A series of PBE calculations in VASP 6.6.1 was undertaken to establish the strain along [001] under uniaxial stress at which the mean nearest-neighbour distance of Si2Ge (I-4m2) lies within 0.0007 Å of 2.3906 Å. Only the settings -2, -1, 0, +1 and +2 % are open to calculation in the present work.

The initial run was made at 0 % and produced 2.3972 Å. It is established that stretching a crystal usually moves its atoms apart. Given that the value so far is too high, the next setting to examine is -2 %, and its result is 2.3907 Å. The search is therefore complete, having required two runs in total.